## ZrNbN2 (P-6m2): finding the biaxial strain in the (0001) plane that gives the wanted strain normal to the plane

We want the strain normal to the plane of ZrNbN2 (P-6m2) to be -1.4 %, give or take 0.2 %. The setting we change is the biaxial strain in the (0001) plane. Each run is an r2SCAN calculation in the unnamed plane-wave code. Pick from -3, -1.5, +1.5 and +3 %. Those are the only settings we can run.

We start at -3 %. The result is 1.5 %. With the value too high, we look to what we know: a crystal that is stretched in a plane usually gets thinner across it. This points to -1.5 %, which gives 0.7 %. Draw a straight line through the last two results. It hits the target near +2.4 %. We run at +3 %, the closest setting we have, and get -1.5 %. This is close enough to the target of -1.4 %, and we stop after three runs.